Using LDA in GPAW, we search for the strain along [1-100] under uniaxial stress at which the band gap of MgCd2Te2Se (P3m1) equals 0.609 eV within 0.006 eV. Before these calculations, all structures had been relaxed with PBEsol. At present, runs can be done only at -2.4, -1.6, -0.8 and 0 %.

We start at 0 % and obtain 0.680 eV. Result of the first run: too high, at the end of the range of settings. The search therefore continues on the one remaining side, with −0.8 %, which gives 0.643 eV. A straight line through the last two runs reaches the target at about −1.54 %. The nearest available setting, −1.6 %, gives 0.607 eV. This is within tolerance of the target, so the search ends.